Finding the biaxial strain in the (0001) plane at which GaInO3 (R-3) reaches a target minimum direct gap

At what biaxial strain in the (0001) plane does GaInO3 (R-3) reach a minimum direct gap of 1.25 eV, within 0.05 eV? Calculations with PBE in Quantum ESPRESSO can answer that, as follows. Of all the settings one might want, only 0, +1.2, +2.4 and +3.6 % can actually be computed.

Starting at +1.2 %, the calculation gives 1.55 eV.

That is too high, and from one run alone it is not clear which way to go, so a second run is made at 0 %. It gives 1.67 eV.

Drawing a straight line through the last two points puts the target near +4.2 %. I used +3.6 %, the closest available setting, and got 1.12 eV.

A linear estimate based on the last two runs suggests +2.7 %. The closest setting is +2.4 %, and the calculation there gives 1.35 eV.

The neighbouring settings +2.4 % and +3.6 % give results on either side of 1.25 eV, but both miss the tolerance, and there is nothing in between to try. The better of the two is +2.4 %, with 1.35 eV. Linear interpolation between them suggests the target would be reached at about +2.9 %.